Goal: among 12 films with (001) faces that contain niobium, find one with a density of states near the Fermi level of 0.873 states/eV per atom within 0.030 states/eV per atom. The density of states near the Fermi level is computed with PBEsol in Quantum ESPRESSO for one candidate after another. From earlier calculations I already have the mean nearest-neighbour distance of every candidate. They are listed here.

| candidate | crystal structure | film | mean nearest-neighbour distance (Å) |
|---|---|---|---|
| NbC(001) | rock salt | 6.7 Å | 2.15 |
| Ti3Nb2N5(001) | Immm | 15.2 Å | 2.08 |
| NbIrSi(001) | Pnma | 10.9 Å | 2.47 |
| Nb2Ag(001) | – | 10 Å, Ag at the surface | 2.83 |
| TaNb2(001) | – | 10 Å, Ta at the surface | 2.76 |
| Nb2CrCN2(001) | Immm | 13.8 Å | 2.09 |
| HfNb2CN2(001) | Immm | 14.1 Å | 2.16 |
| Ti3Nb2C5(001) | – | 11 Å, Nb at the surface | 2.08 |
| Hf2NbN3(001) | Immm | 9.5 Å | 2.17 |
| TiNb2(001) | – | 10 Å, Ti at the surface | 2.76 |
| NbWSi4(001) | – | 12 Å, Si at the surface | 2.55 |
| ZrNbP(001) | Pnma | 16.5 Å | 2.57 |

My choice follows a trend from earlier results for films with (001) faces that contain niobium: a larger mean nearest-neighbour distance mostly means a higher density of states near the Fermi level.

1. I began with NbIrSi(001). Its density of states near the Fermi level comes out as 0.704 states/eV per atom.
2. That is too low, so the next candidate should have a larger mean nearest-neighbour distance. I chose ZrNbP(001), whose mean nearest-neighbour distance is 2.57 Å. It gives 0.509 states/eV per atom.
3. The rule of thumb fails for ZrNbP(001), whose result is further from the target. I note that mean nearest-neighbour distance is not decisive and go on. Since the result is below the target, I picked a crystal with a larger mean nearest-neighbour distance: Nb2Ag(001), at 2.83 Å. It gives 1.035 states/eV per atom.
4. That is too high, so the next candidate should have a smaller mean nearest-neighbour distance. I chose TaNb2(001), whose mean nearest-neighbour distance is 2.76 Å. It gives 0.885 states/eV per atom.

This crystal meets the criterion, so I stopped after four runs.